# Finding the biaxial strain in the (010) plane that gives Ga6As5P (Cm) a chosen volume per atom

Here we look for the biaxial strain in the (010) plane at which the volume per atom of Ga6As5P (Cm) equals 22.64 Å³, within 0.05 Å³, based on PET-OMat-S calculations in UPET. Runs are available only at the following settings: -3, -2, -1 and 0 %.

The search starts at -3 %, which gives 22.33 Å³. Going to -2 % is the natural next step, because the value is too low and stretching a crystal usually gives it more volume. The run at -2 % gives 22.65 Å³.

The result lies within the tolerance, and the search is finished. By interpolation between the runs, 22.64 Å³ exactly corresponds to about -2.03 %.